### A crystal with the wanted work function among films with (100) faces that contain silicon

Goal: find a crystal among 10 films with (100) faces that contain silicon with a work function of 3.7 eV ± 0.1 eV. Each candidate gets its own WC run in SIESTA.

From earlier calculations, the mean nearest-neighbour distance of each candidate is already known:

\begin{tabular}{lrrr}
\hline
candidate & crystal structure & film & mean nearest-neighbour distance (Å) \\
\hline
PdPtSiGe(100) & Pmn2\_1 & 7.2 Å & 2.42 \\
Nb3GaSi3As2(100) & – & 10 Å, Ga at the surface & 2.58 \\
TiSi(100) & Cmmm & 7.3 Å & 2.62 \\
Nb3Si3GeAs2(100) & – & 10 Å, Ge at the surface & 2.58 \\
NiPtSi2(100) & Pmn2\_1 & 8.8 Å & 2.32 \\
NiSi2P3(100) & Imm2 & 3.5 Å & 2.24 \\
NbSiAs(100) & – & 10 Å, As at the surface & 2.58 \\
Co2SiGe(100) & P2\_1 & 8.9 Å & 2.32 \\
Nb3Si3SnAs2(100) & – & 10 Å, Sn at the surface & 2.59 \\
ZrCuSiP(100) & P4/nmm & 7.1 Å & 2.43 \\
\hline
\end{tabular}

The choice leans on earlier results for films with (100) faces that contain silicon, where a larger mean nearest-neighbour distance has mostly meant a smaller work function. The first run is for ZrCuSiP(100): 4.6 eV. Too high. Going to a larger mean nearest-neighbour distance, I picked TiSi(100) (2.62 Å), which gives 3.7 eV. That matches the target of 3.7 eV, and the search is done after two runs.